To locate the biaxial strain in the (0001) plane that brings the mean nearest-neighbour distance of ZnGeN2 (R3m) to 1.893 Å (tolerance 0.001 Å), we carried out a series of PW91 calculations with SIESTA 5.4.2. Calculations are available only at the following settings: -1.6, -0.8, 0, +0.8 and +1.6 %.

We began at 0 %, which yields 1.906 Å. It is known that stretching a crystal usually moves its atoms apart. As the value so far was too high, the search moved to -0.8 %, where the result was 1.899 Å.

The straight line through the last two points meets the target at roughly -1.49 %. We therefore ran -1.6 %, the nearest available setting, and obtained 1.893 Å. This agrees with the target of 1.893 Å within the tolerance, and the search ends after three runs.